### Searching crystals of space group Cm that contain phosphorus for one with the wanted density

To find a crystal with a density of 4.893 g/cm³ (within 0.060 g/cm³) among 9 crystals of space group Cm that contain phosphorus, I ran PBEsol calculations in Quantum ESPRESSO, one candidate after another. The table below lists each candidate together with its mean atomic mass, known beforehand.

```
candidate	mean atomic mass (u)
In4As2PN	82
AlGa2AsP2	51
In4SbAsP2	90
Al2GaPN2	30
AlGaIn3As3P2	73
Ga4SbAsP2	67
Al2Ga2PN3	33
Al4SbAsP2	46
AlGa2SbP2	58
```

For crystals of space group Cm that contain phosphorus, previous results suggest that where the mean atomic mass is higher, the density is mostly higher too. I let that guide the search.

For Al4SbAsP2, the first candidate, the density came out as 3.313 g/cm³. Being below the target, this pointed towards a higher mean atomic mass, so I took In4SbAsP2 next, with a mean atomic mass of 90 u, and got 5.295 g/cm³. A linear estimate from the last two points suggests a mean atomic mass of roughly 81 u. The closest remaining candidate is In4As2PN at 82 u, which gave 5.708 g/cm³. The value for In4As2PN moved away from the target rather than towards it, a sign that the mean atomic mass alone doesn't decide things. With the result too high, I turned to Ga4SbAsP2, which has a lower mean atomic mass (67 u), and obtained 4.935 g/cm³. So this is the crystal in question, and the search ended after four runs.